Question: at which strain along [100] under uniaxial stress does the minimum direct gap of Li5AgSO2 (P4/mmm) reach 2.651 eV, within 0.005 eV? Calculations with PBE in GPAW are used to find out. The crystal structures were relaxed beforehand with PBEsol. Runs can be done only at -1.5, -0.75, 0, +0.75 and +1.5 %.

First run at 0 %: 2.639 eV. With the value below target, the next run goes to −1.5 % to see the trend. It gives 2.670 eV. The last two runs, joined by a straight line, put the target near −0.58 %. Next is −0.75 %, the nearest available, with 2.654 eV. Close enough to 2.651 eV. Stopped after three runs.